I am searching for the biaxial strain in the (0001) plane that brings the band gap of LiScS2 (R-3m) to 1.19 eV, within 0.02 eV. Each run is a PBE+D3(BJ)-ATM calculation in the unnamed code. Runs are possible at -3, -2, -1 and 0 % and at no other setting.

Run 1 at 0 %: 1.39 eV.

My starting point was already at the end of the range, and the result there was too high. That leaves only one direction to go, so the next run was −1 %, which gave 1.29 eV.

By a straight line through the last two results, the target lies at about −2.0 %. I ran the nearest setting, −2 %, and got 1.19 eV.

Good enough: the result is within tolerance, and I made three runs in total.